We're looking among 11 crystals of space group P-6m2 that contain ruthenium for one with a phonon-limited resistivity at 300 K of 7 μΩ cm, give or take 1 μΩ cm. Each candidate is calculated with PBEsol in the unnamed plane-wave code, one after the other. So before starting, here is the Drude plasma energy of each candidate, as found in earlier calculations.

```
candidate  Drude plasma energy (eV)
VRuGe                          5.18
RhRu5                          7.92
Ru5Mo                          7.24
CuRu5                          6.69
TaRuGe                         5.74
PtRu5                          7.23
Ru3Mo                          7.06
NiRu5                          7.07
PtRu3                          6.88
NbRuGe                         5.52
CuRu3                          6.67
```

So for crystals of space group P-6m2 that contain ruthenium, the earlier results suggest a rule: when the Drude plasma energy is higher, the phonon-limited resistivity at 300 K is mostly lower. We use that to pick candidates. First we calculate Ru5Mo. The result is 13 μΩ cm. The value is above the target, so we move to RhRu5, with its higher Drude plasma energy of 7.92 eV. It gives 8 μΩ cm. Since the result is within the tolerance of the target value, this is the crystal we wanted.